The goal is to find the share of O replaced by S that brings the volume per atom of ScBO3 (R-3c) to 10.168 Å³, with a tolerance of 0.500 Å³. Each run is an r2SCAN calculation in the unnamed plane-wave code. The available runs cover 0, 33.3, 66.7, 83.3 and 100 %, and no other settings.

At 66.7 %, the first calculation gives 14.857 Å³. The result is too high, but a single run cannot tell us which way to move. A second run at 33.3 % gives 12.450 Å³. A linear estimate based on the last two runs points to about 2 %. We take the nearest available setting, 0 %, which gives 10.015 Å³. The result is within the tolerance, and the search is finished after three runs.

All runs so far are summarised below, listed in the order in which they were made.

\begin{tabular}{lr}
\hline
share replaced (\%) & volume per atom (Å³) \\
\hline
66.7 & 14.857 \\
33.3 & 12.450 \\
0 & 10.015 \\
\hline
\end{tabular}